We sought the strain along [100] under uniaxial stress at which the volume per atom of Si5Ge3 (Cm) reaches 21.06 Å³, within 0.02 Å³. The volume per atom was calculated with PBEsol in the unnamed code. Only -1.5, -0.75, 0, +0.75 and +1.5 % are available as settings for the runs.

The first run, at -1.5 %, gives 20.77 Å³.

The current result is too low. Because stretching a crystal usually gives it more volume, the search moved to 0 %, which gave 20.97 Å³.

The linear estimate is +0.68 %. The nearest setting we can use is +0.75 %. It gives 21.07 Å³.

The search stops here, since the result matches 21.06 Å³ within the tolerance.